Which of these 10 crystals of three elements reaches a volume per atom of 14.0 Å³? A miss of up to 0.6 Å³ is allowed. We compute the volume per atom of one candidate after another, using PBEsol in the unnamed plane-wave code. The mean atomic mass of each candidate is known in advance. Here it is.

```
candidate  structure  mean atomic mass (u)
Zr2HfN4        I-42d                    60
Ti5VO10         Amm2                    28
Cs6Cl4O         R-3c                    87
WMo2O9         P-3m1                    43
AlIn7N8           Cm                    59
HfAlNi2      Heusler                    81
In7As5P2         R3m                    89
TaAl2Ru       I4/mmm                    84
Si5GeC6         P3m1                    24
CuPd5Sn2        Pmm2                   104
```

In crystals of three elements, mean atomic mass and volume per atom mostly move together. Those with a higher mean atomic mass tend to have a larger volume per atom. We choose with this in mind.

AlIn7N8 comes first. Its volume per atom is 14.8 Å³.

A lower mean atomic mass should bring the value down. So we try WMo2O9, at 43 u. The result is 13.6 Å³.

That matches 14.0 Å³. The search ends after two runs.